Which of 10 crystals that contain magnesium has a band gap of 4.1 eV, within 0.1 eV? We calculate the band gap with G0W0@PBE in VASP 6.6.1, one candidate at a time. The structures used here come from an earlier relaxation with PBEsol.

We already have the mean atomic mass for all candidates. They are listed here.

| candidate | mean atomic mass (u) |
|---|---|
| MgZnO2 (R-3m) | 30 |
| Mg2OsH6 (Fm-3m) | 27 |
| Mg4H7F (Amm2) | 10 |
| LiMgSb (half-Heusler) | 51 |
| MgZnSe2 (P-4m2) | 62 |
| Ba2MgSO6 (Fm-3m) | 43 |
| MgScTe2I (I-4m2) | 90 |
| MgZnTl2H6 (Fm-3m) | 50 |
| Na2MgSeS (I2_12_12_1) | 36 |
| MgCdO2 (R-3m) | 42 |

We use a trend from earlier results. In crystals that contain magnesium, the band gap is mostly smaller when the mean atomic mass is higher.

We start with LiMgSb. The result is 1.8 eV. Too low. We move to a lower mean atomic mass and pick Mg4H7F, whose mean atomic mass is 10 u. This gives 6.3 eV. A straight line through the last two results reaches the target at a mean atomic mass near 30 u. The closest candidate still left is MgZnO2 (30 u), which gives 4.5 eV. A straight line through the last two results puts the target at a mean atomic mass of about 34 u. Of the remaining candidates, Na2MgSeS comes nearest (36 u). It gives 4.1 eV. This is the crystal we wanted. It took four runs.